## Finding the biaxial strain in the (010) plane that gives Hf3Ti2MoN6 (Pm) a chosen volume per atom

This search looks for the biaxial strain in the (010) plane that gives Hf3Ti2MoN6 (Pm) a volume per atom of 10.33 Å³. The tolerance is 0.02 Å³. Each run uses r2SCAN in VASP. Only -2.4, -1.6, -0.8 and 0 % can be used. Other settings are not available for runs.

First run: at -0.8 %, the value is 10.56 Å³.

So far the result is too high. Since stretching a crystal usually gives it more volume, the search moves to -2.4 %. That run gives 10.34 Å³.

The result meets the target of 10.33 Å³ within the tolerance. The search stops after two runs.